The aim is to find the share of Si replaced by Ge at which FeSi2 (P4/mmm) has a Debye temperature of 646.8 K, within 10.0 K. Method: PBEsol in the unnamed plane-wave code. Calculations can be done at 0, 25, 50, 75 and 100 % and at no other setting.

At 75 % the result is 495.0 K. The value is below the target. With one run the direction is unknown, so a second run follows at 100 %. It gives 445.2 K.

Moving the other way, to 50 %, gives 566.9 K, after the last step led away from the target. A straight line through the last two runs reaches the target at about 17 %. The nearest available setting is 25 %, which gives 641.6 K. This meets the target of 646.8 K within the tolerance, and the search ends after four runs.